The question for this part of the work was which of 12 crystals that contain silver reaches an elastic constant C11 of 85 GPa, within 2 GPa. We answered it with r2SCAN calculations in GPAW, one candidate after another. Previous calculations provide the volume per atom for all candidates, which are summarised in the table that follows.

\begin{tabular}{lr}
\hline
candidate & volume per atom (Å³) \\
\hline
AgBr (rock salt) & 24.283 \\
Ag3Sn (Fm-3m) & 19.040 \\
AlAgGe (half-Heusler) & 19.421 \\
Ag2Se (Pn-3m) & 30.099 \\
AlCd2AgTe4 (I-42m) & 32.762 \\
Li2InAg (F-43m) & 17.592 \\
NbAg3Te3Se (R3m) & 32.144 \\
InAg (CsCl type) & 20.626 \\
MnAg3 (Cu3Au type) & 17.170 \\
CdAg2SiS4 (I-42m) & 22.341 \\
LiAg2Sn (Heusler) & 18.192 \\
TlAgS2 (I-42d) & 25.707 \\
\hline
\end{tabular}

Within crystals that contain silver, earlier results show the volume per atom and the elastic constant C11 moving in opposite directions for the most part, with a larger volume per atom mostly meaning a lower elastic constant C11, and this informed the order of the search.

The first candidate was AlCd2AgTe4, whose elastic constant C11 came out as 58 GPa. Since the value lay below the target, the next candidate was TlAgS2, which has a smaller volume per atom of 25.707 Å³, and its calculation returned 63 GPa. With the value below the target, we moved to InAg, whose volume per atom of 20.626 Å³ is smaller, and found 56 GPa. The value for InAg went the wrong way, contrary to the rule we had assumed, so other influences besides the volume per atom must play a part. We kept searching. As that fell short of the target, MnAg3 followed, a crystal with a smaller volume per atom (17.170 Å³), and it gave 118 GPa. A straight line through the last two results puts the target at a volume per atom of about 19.009 Å³. Of the remaining candidates, Ag3Sn comes nearest with 19.040 Å³, and it gave 84 GPa. That matches the target of 85 GPa, and the search was complete.